Here we search for the shear strain between [110] and [001] that brings the mean nearest-neighbour distance of Fe7Ni (P4/mmm) to 2.4420 Å within 0.0030 Å, using PET-OMat-S in UPET. The available settings are 0, +1.5, +3 and +4.5 %, and no others can be used for a run.

The starting run at 0 % comes out at 2.4594 Å.

With the first run at one end of the range giving too high a value, the search can only continue toward the other end. The next step is +3 %, which yields 2.4236 Å.

A linear estimate from the last two runs puts the target near +1.5 %. We run at +1.5 %, the closest available setting, and get 2.4415 Å.

That is within the tolerance, and the search ends here.